Among 13 crystals that contain indium, which one has an elastic constant C11 of 289.2 GPa (within 9.0 GPa)? We compute candidates singly with PET-OMat-S in UPET 0.3.1. Earlier calculations supply the volume per atom for all candidates. We list them in the table below.

```
candidate             volume per atom (Å³)
InAlN2 (P-4m2)                      13.117
InAlSb2 (P-4m2)                     33.205
In2Au (antifluorite)                24.472
InAuPdSn (F-43m)                    20.621
Li2InPd (F-43m)                     16.449
InBN2 (P-4m2)                       10.202
Zr4AlInC2 (P-6m2)                   17.953
Al2InAsN2 (I-4m2)                   15.985
Al4In2As3P3 (P3m1)                  23.957
In3NiAg (P3m1)                      20.612
RbKLiInCl6 (F-43m)                  27.119
ScZrInC (P-6m2)                     18.608
Li4InAgGe2 (R-3m)                   16.312
```

Earlier results for crystals that contain indium show that those with a larger volume per atom mostly have a lower elastic constant C11. We use this to guide the choice.

The first candidate is In3NiAg, and its elastic constant C11 comes out as 95.2 GPa. Since the value is too low, we choose InBN2, with a smaller volume per atom of 10.202 Å³, and obtain 350.8 GPa. Fitting a straight line to the last two results places the target at a volume per atom of about 12.711 Å³. InAlN2, at 13.117 Å³, is the closest of those left, and its result is 285.5 GPa. The result satisfies the target 289.2 GPa, so the search ends here. It takes three runs.